### Finding the biaxial strain in its plane that gives Sn4Se3S5 (single layer) a chosen film height

At what biaxial strain in its plane does the film height of Sn4Se3S5 (single layer) come to 3.296 Å, within 0.008 Å? I answered this with PET-OMAD-S calculations in UPET. Because the available runs cover just 0, +1.2, +2.4 and +4.8 %, the question can only be answered to the resolution of these settings.

A first run was made at +1.2 %, and the result is 3.341 Å. Since this is too high and a single run gives no direction, a second run followed at +4.8 %, giving 3.224 Å. A straight line through the last two runs reaches the target at about +2.6 %. The nearest available setting is +2.4 %, which gives 3.300 Å. The result is within the tolerance of the target, so the search finished after three runs.

The table below lists all of the runs described above, in the order in which they were carried out.

\begin{tabular}{lr}
\hline
strain (\%) & height (Å) \\
\hline
1.2 & 3.341 \\
4.8 & 3.224 \\
2.4 & 3.300 \\
\hline
\end{tabular}